One of 13 crystals of three elements is wanted whose mean nearest-neighbour distance is 2.622 Å within 0.030 Å. The mean nearest-neighbour distance comes from PBEsol+D3 runs in SIESTA, one crystal per run.

The mean atomic mass of each candidate, known beforehand, is listed below.

```
candidate	mean atomic mass (u)
MgCdCl4 (P2/m)	46.42
GaInN2 (R3m)	53.14
KMgF3 (cubic perovskite)	24.08
Al3BN4 (P-43m)	18.47
LiAgS (P4_2/mmc)	48.96
Zn5Se2S3 (R3m)	58.10
LiSbS2 (R-3m)	48.21
AlAgS2 (I-42d)	49.74
Cd5Se2S3 (R3m)	81.62
In4Se3S (R3m)	91.03
MgZn2O3 (Cm)	33.84
Mg3Zn5O8 (Pm)	32.99
GaCuSe2 (I-42d)	72.80
```

Guide for the choice: in earlier results for crystals of three elements, the mean nearest-neighbour distance was mostly larger where the mean atomic mass was higher. The first candidate is Al3BN4, with a mean nearest-neighbour distance of 1.734 Å. Below the target. Next is Cd5Se2S3, whose mean atomic mass is higher at 81.62 u, with a result of 2.541 Å. The linear estimate is a mean atomic mass of about 87.96 u. Of the remaining candidates, In4Se3S comes closest with 91.03 u, and it gives 2.628 Å. It meets the target 2.622 Å, and the search ends with this crystal.